Reaching a chosen entropy at 298 K in YB2 (P6/mmm) by adjusting the share of Y replaced by Zr

At which share of Y replaced by Zr does YB2 (P6/mmm) attain an entropy at 298 K of 13.16 J/(K·mol of atoms), within 0.20 J/(K·mol of atoms)? PBEsol calculations in VASP 6.6.1 address this. The accessible settings are limited to 0, 25, 50, 75 and 100 %.

The first run, at 25 %, gives 14.32 J/(K·mol of atoms). This is too high, and one run does not indicate the direction, so a second run at 0 % follows. It gives 15.32 J/(K·mol of atoms).

Linear estimation from the last two points suggests about 54 %, so 50 % is run next, yielding 13.29 J/(K·mol of atoms). Agreement with the target of 13.16 J/(K·mol of atoms) is within the tolerance, which concludes the search after three runs.